The search concerns which of 10 crystals of two elements has a maximum zone-centre phonon frequency without LO shift of 130.86 cm⁻¹ to within 20.00 cm⁻¹. Candidates are evaluated one by one using PBE in the unnamed code.

The following table lists the candidates together with their mean nearest-neighbour distance, taken from earlier calculations.

| candidate | mean nearest-neighbour distance (Å) |
|---|---|
| AlN (rock salt) | 2.0353 |
| V2Al (P4_2/mnm) | 2.4783 |
| NbZn3 (Cu3Au type) | 2.7843 |
| MnPt (CsCl type) | 2.7050 |
| LuAg2 (I4/mmm) | 3.0089 |
| Cr7Mo6 (R-3m) | 2.5124 |
| Ta2Mo3 (Fmmm) | 2.7284 |
| VH (rock salt) | 1.9718 |
| OsO3 (ReO3 type) | 1.8792 |
| AgP2 (P2_1/c) | 2.3108 |

In previous results for crystals of two elements, the mean nearest-neighbour distance and the maximum zone-centre phonon frequency without LO shift tend to move in opposite directions, so a larger mean nearest-neighbour distance is taken to indicate a lower maximum zone-centre phonon frequency without LO shift when candidates are selected.

Calculation of the first candidate, AgP2, gives 453.65 cm⁻¹. A larger mean nearest-neighbour distance is sought next because the value is too high, and NbZn3, with a mean nearest-neighbour distance of 2.7843 Å, gives 235.00 cm⁻¹. The result lies above the target, and the next candidate is therefore LuAg2, whose mean nearest-neighbour distance is larger at 3.0089 Å. A value of 131.58 cm⁻¹ is obtained. The target of 130.86 cm⁻¹ is thus met by this crystal, and no further candidates were examined.